**On the biaxial strain in the (0001) plane required for a given in-plane stress of WMoSe3S (P3m1)**

Calculations with PBE+D3(BJ), performed in VASP 6.6.1, are used to determine the biaxial strain in the (0001) plane at which WMoSe3S (P3m1) attains an in-plane stress of -2.4 GPa, to within 0.5 GPa. The set of settings at which calculations were possible is limited to -2, -1, +1 and +2 %.

The starting point is +1 %, for which the calculation returns 2.3 GPa.

Given that the present result is too high, and given that more stretching needs more tensile stress, the appropriate next setting is -2 %. It gives -5.2 GPa.

A straight line through the last two results reaches the target at about -0.9 %. The nearest available setting is -1 %, which gives -2.5 GPa.

This value meets the target of -2.4 GPa within the tolerance, so no further runs are required.